Using SevenNet-0 in SevenNet, I looked for the share of In replaced by Ga at which the transverse speed of sound of In2AsP (P-4m2) equals 2.543 km/s to within 0.020 km/s. Only the following settings could be computed: 0, 25, 50, 75 and 100 %.

I started at 25 % and got 2.162 km/s.

That is too low, and one run does not tell me which way to go, so I tried 75 % next. It gives 2.418 km/s.

Fitting a straight line to the last two runs points to about 99 %. The nearest setting, 100 %, gives 2.542 km/s.

That is close enough to the target of 2.543 km/s, so the search ends after three runs.